## Search among crystals of three elements for a target density

Among 14 crystals of three elements, one with a density of 7.04 g/cm³, within 0.20 g/cm³, is sought. The density is calculated for one candidate after another with r2SCAN+rVV10 in the unnamed plane-wave code. Known values of the mean atomic mass are given for all candidates in the following table.

```
candidate  structure  mean atomic mass (u)
PtSO            P3m1                    81
Zr2CS2        I4/mmm                    52
Si3PbC4         P3m1                    42
Pb3SO6          Cmcm                    75
MgPb3O4       P4/mmm                    89
SrSb2O6        P-31m                    47
ZnCd3O4        P-43m                    58
CeCo2Si2      I4/mmm                    63
ZnCd2S3         Imm2                    64
TaNbP2         P-6m2                    84
InB2As3         Fmm2                    60
Ba3Zr2O7      I4/mmm                    59
Ca4P2O        I4/mmm                    34
VSnO4           Cmmm                    39
```

Among crystals of three elements, a higher density is mostly seen where the mean atomic mass is higher, according to earlier results. This guides the selection.

1. The first candidate is Ba3Zr2O7, for which a density of 6.14 g/cm³ is obtained.
2. As the value is too low, ZnCd2S3 is calculated next, its mean atomic mass being higher at 64 u. The result is 4.66 g/cm³.
3. The value obtained for ZnCd2S3 does not follow the expected tendency and moves away from the target. The mean atomic mass alone is thus not decisive, and the search proceeds. As the value is too low, TaNbP2 is calculated next, its mean atomic mass being higher at 84 u. The result is 8.82 g/cm³.
4. A straight line through the last two results places the target at a mean atomic mass of about 75 u. Of the remaining candidates, Pb3SO6 comes nearest (75 u) and gives 7.11 g/cm³.

The target value of 7.04 g/cm³ is reached with this crystal, after four runs in total.